To find a mean nearest-neighbour distance of 3.125 Å within 0.020 Å among 9 crystals that contain tellurium, candidates are calculated one at a time with PBE+rVV10L in VASP 6.6.1.

The known mean atomic mass of the candidates is as follows:

```
candidate   structure  mean atomic mass (u)
GaGe2SbTe5       P3m1                108.30
Bi2Te3           R-3m                160.15
WMoTe2S2         P3m1                 99.85
TiSn2Te6        P-3m1                116.77
CdTe        rock salt                120.00
PtTeO            P3m1                112.89
Bi2SbTe3         P3m1                153.75
PbAs2Te2O2       R-3m                 92.03
SnBiSbTe4         R3m                137.12
```

The choice uses the trend found earlier for crystals that contain tellurium: a higher mean atomic mass mostly comes with a larger mean nearest-neighbour distance.

First, PtTeO is calculated, giving 2.428 Å. A higher mean atomic mass should raise the result, so Bi2Te3 (160.15 u) is calculated next, giving 3.124 Å. This is the crystal sought, and the search ends.